Matching a target density of states near the Fermi level within films with (10-11) faces

One at a time, candidates from 12 films with (10-11) faces are calculated with PBEsol in the unnamed code, until one shows a density of states near the Fermi level of 0.6 states/eV per atom within 0.1 states/eV per atom. Earlier calculations provide the mean nearest-neighbour distance for all candidates, shown in the table.

```json
[
  {"candidate": "HfB2(10-11)", "crystal structure": "P6/mmm", "film": "19.2 Å", "mean nearest-neighbour distance (Å)": 2.0150},
  {"candidate": "Ti3Sn(10-11)", "crystal structure": "P6_3/mmc", "film": "6.9 Å", "mean nearest-neighbour distance (Å)": 2.6824},
  {"candidate": "Zr2TiB6(10-11)", "crystal structure": "–", "film": "13 Å, Ti at the surface", "mean nearest-neighbour distance (Å)": 2.0085},
  {"candidate": "TiO(10-11)", "crystal structure": "P-62m", "film": "4.7 Å", "mean nearest-neighbour distance (Å)": 1.9438},
  {"candidate": "Ni4Pd(10-11)", "crystal structure": "R-3m", "film": "6.6 Å", "mean nearest-neighbour distance (Å)": 2.3942},
  {"candidate": "Mo10S2O13(10-11)", "crystal structure": "–", "film": "10 Å, S at the surface", "mean nearest-neighbour distance (Å)": 2.0342},
  {"candidate": "Ba2Sr7(10-11)", "crystal structure": "–", "film": "10 Å, Sr at the surface", "mean nearest-neighbour distance (Å)": 4.0008},
  {"candidate": "ZrCo6Si6(10-11)", "crystal structure": "P6/mmm", "film": "7.3 Å", "mean nearest-neighbour distance (Å)": 2.3228},
  {"candidate": "Pt3Ru2(10-11)", "crystal structure": "R-3m", "film": "7.0 Å", "mean nearest-neighbour distance (Å)": 2.5785},
  {"candidate": "Pt4Os(10-11)", "crystal structure": "R-3m", "film": "9.5 Å", "mean nearest-neighbour distance (Å)": 2.6304},
  {"candidate": "Ti9N2O7(10-11)", "crystal structure": "–", "film": "7 Å, N at the surface", "mean nearest-neighbour distance (Å)": 1.9396},
  {"candidate": "Ag4Au2Pd21(10-11)", "crystal structure": "–", "film": "11 Å, Au at the surface", "mean nearest-neighbour distance (Å)": 2.6942}
]
```

In earlier results for films with (10-11) faces, mean nearest-neighbour distance and density of states near the Fermi level have mostly risen together, a larger mean nearest-neighbour distance going with a higher density of states near the Fermi level. This helps decide which candidate to try. The calculation for Ti3Sn(10-11), the first candidate, gives 1.5 states/eV per atom. Since the value is too high, the search turns to a smaller mean nearest-neighbour distance, choosing Ti9N2O7(10-11) (1.9396 Å). It gives 0.5 states/eV per atom. This crystal is the one that was looked for, so the search ends after two runs.